Which of 11 crystals of four elements has a net spin moment per atom of 0.51 μB, within 0.03 μB? We calculate the net spin moment per atom with PBE in VASP 6.6.1, one candidate at a time.

Earlier calculations supply the densities of states near the Fermi level listed here for all candidates.

```
candidate           DOS within 0.2 eV of the Fermi level (states/eV per atom)
Mn2Al4NiHg (Pmmm)                                                       0.479
KHf2TiO6 (Fm-3m)                                                        0.356
AlFe3Mo3Ge (Pm)                                                         0.790
Fe2CoNi2Pt3 (Pmm2)                                                      0.661
Fe2NiPdB2 (Fmm2)                                                        0.698
SrCaCr2O4 (I4/mmm)                                                      0.746
FeSbAsS (P4/nmm)                                                        0.633
TiAlCoIr (P4mm)                                                         0.579
MnCrC2O6 (R-3)                                                          0.340
SrFeS2N (P4/mmm)                                                        0.791
VFeCoSi (F-43m)                                                         0.496
```

Earlier results on crystals of four elements guide the selection. Where the density of states near the Fermi level is higher, the net spin moment per atom is mostly larger as well.

We start with MnCrC2O6. Its net spin moment per atom comes out as 0.10 μB.

Since the value is too low, we choose VFeCoSi, whose density of states near the Fermi level is higher at 0.496 states/eV per atom. Its result is 0.49 μB.

This is the crystal sought. The search takes two runs in all.